We want to find the strain along [0001] under uniaxial stress at which the density of Li2TaNbO6 (R3) comes to 6.14 g/cm³, to within 0.01 g/cm³, and use LDA calculations in SIESTA for this purpose. We cannot choose the setting freely, because runs are possible only at 0, +1.2, +2.4 and +3.6 %.

We start at 0 % and obtain 6.24 g/cm³. Our current result is too high. We know from physics that stretching a crystal usually lowers its density. This points to +2.4 % as the next setting, and the calculation gives 6.18 g/cm³. A straight line through the last two runs reaches the target at about +4.0 %. The nearest setting available is +3.6 %, which gives 6.15 g/cm³. Since this lies within the tolerance, no further runs are needed. In total the search took three runs.